# Screening of crystals that contain gallium for a chosen value of the minimum direct gap

I ask which of 11 crystals that contain gallium has a minimum direct gap of 1.86 eV, within 0.05 eV, and calculate the minimum direct gap one candidate at a time with r2SCAN in VASP 6.6.1. Before these calculations, I relaxed the crystal structures with a different method, PBE.

I use the known mean atomic mass of the candidates, given below, to guide the search.

```
candidate	structure	mean atomic mass (u)
YGaN2	Cm	47
AlGa3As3P	Cm	61
La2AlGaO6	R-3	47
Al2GaInO6	P-6m2	33
GaIn3O6	R3	51
Ga5AsP4	I-4m2	55
GaBiO3	C2/m	65
AlGa4P5	Cm	46
Al2Ga3Sb5	R3m	87
AlGaInP3	P3m1	51
GaAl3As4	P-43m	56
```

I guide the selection by a trend seen in earlier results for crystals that contain gallium: a higher mean atomic mass mostly comes with a smaller minimum direct gap.

1. I begin with Al2GaInO6 and find a minimum direct gap of 2.47 eV.
2. Too high. A crystal with a higher mean atomic mass comes next, namely AlGa4P5 at 46 u, which gives 2.32 eV.
3. Drawing a straight line through the two most recent results, I place the target at a mean atomic mass of about 86 u. Among those left, Al2Ga3Sb5 (87 u) lies nearest and gives 0.44 eV.
4. A linear estimate from the last two points gives a mean atomic mass of about 56 u. I therefore calculate GaAl3As4, with 56 u the closest remaining, and get 1.55 eV.
5. Since the value is too low, the next candidate should have a lower mean atomic mass. I take GaIn3O6 (51 u), which yields 1.84 eV.

I therefore take this crystal as the one I was looking for, since its result meets the target within the tolerance. In total I made five runs.